The task is to find, among 12 crystals of space group P3m1, a crystal with a band gap of 2.09 eV, to within 0.20 eV, calculating one candidate at a time with PBE0 in the unnamed code. The starting point is a set of structures relaxed with PBEsol, a different method from the one behind these results.

Here is the mean atomic mass for each candidate, known before we start:

```
candidate   mean atomic mass (u)
Al6Sb3As2P                    59
Cd6TeSe5                     100
Ga2InAs3                      80
TiSiSn2O8                     37
GaInAs2                       84
HfSiSn2O8                     48
YScInN3                       48
AlGaIn4As6                    84
AlGaIn4N6                     53
Si3SnC4                       31
Al3SbAs2                      59
AlGaIn4P6                     62
```

We lean on earlier results for crystals of space group P3m1 here, which show that those with a higher mean atomic mass mostly have a smaller band gap.

Beginning with Si3SnC4, we get a band gap of 2.64 eV. The value lies above the target. A crystal with a higher mean atomic mass should help, so TiSiSn2O8 (37 u) is next, giving 5.62 eV. That went the wrong way: TiSiSn2O8 takes us further from the target, which shows the mean atomic mass alone doesn't decide it. We keep going. We're above the target, so we pick GaInAs2, whose mean atomic mass of 84 u is higher. That gives 1.14 eV. Following a straight line through the last two results lands at a mean atomic mass near 74 u. Ga2InAs3, at 80 u, is the nearest remaining match, and it gives 1.31 eV. We're below the target, so we pick AlGaIn4P6, whose mean atomic mass of 62 u is lower. That gives 2.03 eV. With that result, close to 2.09 eV, this crystal is the one the search was looking for.